For Cd3Ni4Ge3 (P2/m), we want the pressure at which its lattice parameter c equals 7.1628 Å within 0.0100 Å. Runs with PBEsol in SIESTA settle this. Calculations were possible only at 0, 5, 10, 15 and 20 GPa.

Our first run is at 10 GPa, and it comes out at 7.2004 Å. The value so far is too high. Since pressure usually shortens the lattice parameters, the next setting should lie on the side that corrects this, so we try 15 GPa, which gives 7.1308 Å. The search ends without a match. The target of 7.1628 Å falls between the results for the neighbouring settings 10 GPa and 15 GPa, but both miss it by more than the tolerance. Of the two, 15 GPa comes closest with 7.1308 Å, and a straight line between them meets the target at about 12.7 GPa.